## Searching crystals that contain indium for a target density

The aim is to identify one of 10 crystals that contain indium with a density of 4.89 g/cm³, accurate to 0.20 g/cm³, and PBEsol calculations in VASP 6.6.1 are carried out candidate by candidate.

The following table records the mean atomic mass, already known for every candidate.

```
candidate	structure	mean atomic mass (u)
Al2InN3	I-4m2	35.13
GaIn5As6	P3m1	91.11
InCu4Pd	F-43m	79.24
InPO4	Pnma	34.96
Al2InAsP2	I-4m2	50.94
Na2InSn	F-43m	69.88
Nb6InSn	Pm-3	98.87
Ga4In3As5P2	R3m	75.71
In2Ag9Bi	P2/m	117.45
Y2ScInO6	R3	43.36
```

Since earlier results for crystals that contain indium show that those with a higher mean atomic mass mostly have a higher density, the mean atomic mass of each candidate offered a guide to where its density would lie.

Beginning with InPO4, one obtains a density of 4.66 g/cm³. As the result falls short of the target, the search turns to a crystal with a higher mean atomic mass, namely Al2InN3 (35.13 u), and obtains 4.87 g/cm³. As this result meets the target within the tolerance, this crystal is the one being looked for, and the search was complete after two runs.